Calculations with PBE+D4 in VASP 6.6.1, carried out for one candidate at a time, are used to find which of 8 crystals of space group P3m1 has an effective hole mass of 0.135 mₑ within 0.006 mₑ. The geometries used here come from an earlier relaxation with PBE+D3(BJ).

From earlier calculations, the candidates have the following values of minimum direct gap.

\begin{tabular}{lr}
\hline
candidate & minimum direct gap (eV) \\
\hline
In4Se3S & 0.4 \\
Ga3InSe3S & 0.6 \\
Ga2TeSe & 0.3 \\
Ga3InSe4 & 0.6 \\
Ga4TeSe3 & 0.4 \\
Ga2In2Se3S & 0.6 \\
Ga3InS4 & 1.3 \\
Ga4TeSe2S & 0.3 \\
\hline
\end{tabular}

The choice of candidates rests on a trend seen in earlier results for crystals of space group P3m1, where a larger minimum direct gap mostly comes with a larger effective hole mass. The initial calculation, for Ga3InSe3S, yields 0.206 mₑ. A result above the target calls for a crystal with a smaller minimum direct gap. The next candidate, Ga2TeSe (0.3 eV), gives 0.113 mₑ. A result below the target calls for a crystal with a larger minimum direct gap. The next candidate, In4Se3S (0.4 eV), gives 0.136 mₑ. The result matches the target of 0.135 mₑ within the tolerance, so this is the crystal that was looked for.